Among 12 crystals of space group P3m1 that contain nitrogen, one is to be found whose elastic constant C13 equals 109 GPa within a tolerance of 4 GPa. The candidates are calculated one after another, with PBEsol in the unnamed plane-wave code. The table below lists the formation energy of the candidates, taken from earlier calculations.

| candidate | formation energy (eV/atom) |
|---|---|
| Ga6PN5 | -0.4172 |
| Al5GaP3N3 | -0.6762 |
| Ga3AlN4 | -0.8038 |
| TiTaN | -1.2572 |
| Hf2TaC2N | -1.1553 |
| TiRuMo2N4 | -0.6241 |
| ScAl2InN4 | -1.0747 |
| YGaInN3 | -0.5339 |
| Ti3AlN4 | -1.3989 |
| HfCuN2 | -0.6804 |
| AlGa3PN3 | -0.5480 |
| Hf2WCN2 | -0.9428 |

For crystals of space group P3m1 that contain nitrogen, earlier results indicate that the elastic constant C13 is mostly lower where the formation energy is higher. This trend is used in choosing the next candidate.

For ScAl2InN4, taken first, the elastic constant C13 comes out as 116 GPa. Since the result exceeds the target, the next candidate should have a higher formation energy. Hf2WCN2 is chosen (-0.9428 eV/atom), and 108 GPa is obtained. Since the target of 109 GPa is met within the tolerance, this crystal is taken as the answer.